The target is a band gap of 0.5 eV, with a tolerance of 0.1 eV. We compute candidates from 11 crystals that contain aluminium one after the other, using PBE+D3 in CP2K 2026.2. For each candidate, the mean nearest-neighbour distance is known from earlier calculations. The table lists these values.

| candidate | mean nearest-neighbour distance (Å) |
|---|---|
| AlGaSbP (Pmm2) | 2.483 |
| NaAlHg2As2 (Ibam) | 2.645 |
| Al2GaN3 (Cm) | 1.903 |
| LiAlCl4 (P-4m2) | 2.339 |
| AlGa2InSb2As2 (Pm) | 2.553 |
| ZnAlC (half-Heusler) | 2.280 |
| Ga3AlN4 (Pm) | 1.929 |
| AlCu3 (Cu3Au type) | 2.569 |
| Al2SiO5 (P-1) | 1.727 |
| MgAl7 (P-6m2) | 2.830 |
| AlInAsP (Pmm2) | 2.461 |

Among crystals that contain aluminium, a larger mean nearest-neighbour distance has mostly gone together with a smaller band gap in earlier results, and the search makes use of this.

The search opens with AlCu3. Its band gap is 0.0 eV. Too low. Next comes AlGaSbP, with a smaller mean nearest-neighbour distance of 2.483 Å. We obtain 0.2 eV. From a linear estimate through the last two points, the target lies at a mean nearest-neighbour distance of about 2.354 Å. LiAlCl4, at 2.339 Å, comes closest and returns 1.6 eV. A linear estimate from the last two results places the target near a mean nearest-neighbour distance of 2.452 Å. We take AlInAsP, the closest remaining candidate at 2.461 Å, and obtain 1.0 eV. After four runs, we stop the search. Judging from the results and the rule that guides the search, the wanted crystal has a mean nearest-neighbour distance between 2.461 Å and 2.483 Å. No remaining candidate has a mean nearest-neighbour distance in this interval. Of the computed crystals, AlGaSbP comes closest, with 0.2 eV.